This search looks for the biaxial strain in the (0001) plane at which the volume per atom of NbAlN2 (P-3m1) equals 9.46 Å³, with a tolerance of 0.04 Å³. The calculations are done with PBE in CP2K 2026.2. Only the settings -2.4, -1.2, 0, +1.2 and +2.4 % can be computed.

Starting at 0 %, the calculation returns 9.84 Å³. The value so far is too high. Since stretching a crystal usually gives it more volume, the next setting is -1.2 %. It gives 9.64 Å³. By a linear estimate from the two most recent runs, the target lies at about -2.3 %. At -2.4 %, the nearest available setting, the result is 9.44 Å³. The target was 9.46 Å³. This result is within the tolerance, so no further run is needed.